# Finding the thickness of a film with (010) faces that sets the surface energy of FeCoB2 (Amm2)

We ask at which thickness of a film with (010) faces the surface energy of FeCoB2 (Amm2) reaches 2.51 J/m², within 0.01 J/m². SevenNet-0 calculations in SevenNet 0.13.0 answer this. Calculations are available only at 4.3, 5.7, 7.2 and 8.6 Å.

The search begins at 4.3 Å, with a result of 2.61 J/m².

The search began at an end of the available settings. That result exceeds the target. The next candidate is 5.7 Å, on the only side left. It yields 2.51 J/m². The result lies within the tolerance. The search ends after two runs.